Screening crystals of three elements for a chosen Fermi velocity

Let's find a crystal among 8 crystals of three elements whose Fermi velocity is 5.9 ×10⁵ m/s, within 0.1 ×10⁵ m/s. We run ABINIT with PBE on one candidate at a time. The geometry of each crystal comes from an earlier relaxation with r2SCAN.

The mean atomic mass is known for each crystal on the list:

| candidate | structure | mean atomic mass (u) |
|---|---|---|
| LiIn2Ge | Heusler | 77.30 |
| TaSiC2 | R3m | 58.26 |
| TiMoSi2 | Pmm2 | 50.00 |
| WSiC2 | R3m | 58.99 |
| LiPd2Ge | Heusler | 73.10 |
| TiWSi2 | Pmm2 | 71.97 |
| MoSiC2 | R3m | 37.01 |
| NbSiC2 | R3m | 36.25 |

Earlier results for crystals of three elements show that those with a higher mean atomic mass mostly have a higher Fermi velocity, and we use this to guide the choice.

1. The first candidate is WSiC2, which gives 3.4 ×10⁵ m/s.
2. With the value below the target, LiIn2Ge is tried next for its higher mean atomic mass of 77.30 u. The result is 6.4 ×10⁵ m/s.
3. The linear estimate from the last two results is a mean atomic mass of about 74.25 u. We take LiPd2Ge (73.10 u), the closest one left, and get 7.2 ×10⁵ m/s.
4. LiPd2Ge doesn't follow the rule of thumb, since its result lies further from the target. So there is more to it than the mean atomic mass. With the result above the target, we continue with TiWSi2, whose mean atomic mass is lower at 71.97 u. It gives 5.9 ×10⁵ m/s.

This result is close enough to 5.9 ×10⁵ m/s, which makes it the crystal we were after.